For SiO2 (P3_121), we search for the biaxial strain in the (0001) plane at which the minimum direct gap equals 6.119 eV within 0.008 eV. All runs use PBE+D3(BJ) in GPAW. All structures were relaxed with PBEsol before these calculations. The set of possible settings consists of -1, 0, +1 and +2 % and nothing in between.

We start at -1 % and obtain 6.178 eV. The run at the extreme setting returns a value above the target. This leaves settings on one side only, and the next candidate there is +1 %. It yields 6.101 eV.

The target lies between the results at -1 % and +1 %, so we run at 0 %, between them. It gives 6.141 eV. The search ends without a match. Settings 0 % and +1 % lie next to each other and enclose the target 6.119 eV, yet both miss the tolerance. We report +1 % as the closest, at 6.101 eV, and estimate by linear interpolation that the target corresponds to about +0.6 %.